The strain normal to the plane of In4Ag3 (I4/mmm) depends on the biaxial strain in the (001) plane. Target: 3.4 %, tolerance 0.3 %. Each run is an LDA calculation in VASP. Runs are possible at -3, -1.5, +1.5 and +3 % only.

Start at +1.5 %. Result: -1.7 %. It is known that a crystal that is stretched in a plane usually gets thinner across it. The value is too low, so -3 % is the next setting. It gives 3.5 %. This is within the tolerance. The search ends after two runs.